We search 11 crystals of four elements for a shear modulus of 23 GPa, allowing a tolerance of 4 GPa. Each candidate is treated individually with VASP at the PBE level.

Previously calculated values of the mean nearest-neighbour distance are available for all candidates and are reported in the table that follows.

| candidate | structure | mean nearest-neighbour distance (Å) |
|---|---|---|
| Zn4CdTe2S3 | R3m | 2.43 |
| Zr3Ru2WSi3 | Amm2 | 2.59 |
| HfVCN | P4/mmm | 2.16 |
| YScAlN3 | Pmmm | 2.20 |
| BaSr3Cl4F4 | I4mm | 2.74 |
| Mg2Zn2HgTe5 | R3m | 2.74 |
| Cs2Ca2Br5Cl | I4/mmm | 3.07 |
| CaTiSeO2 | P3m1 | 2.17 |
| AlGa2InO6 | P-3m1 | 1.98 |
| SnPbTeS | R3m | 3.02 |
| CdHgTeS | Pmm2 | 2.70 |

The choice of the next candidate is informed by earlier results for crystals of four elements, in which the shear modulus tends to be lower where the mean nearest-neighbour distance is larger. For the first candidate, HfVCN, the calculation yields 174 GPa. The result being too high, the search proceeds to SnPbTeS, whose mean nearest-neighbour distance of 3.02 Å is larger. It returns 9 GPa. With the result too low, BaSr3Cl4F4 is selected for its smaller mean nearest-neighbour distance (2.74 Å). Its calculated value is 21 GPa. Accordingly, this is the crystal in question, and the search ends here.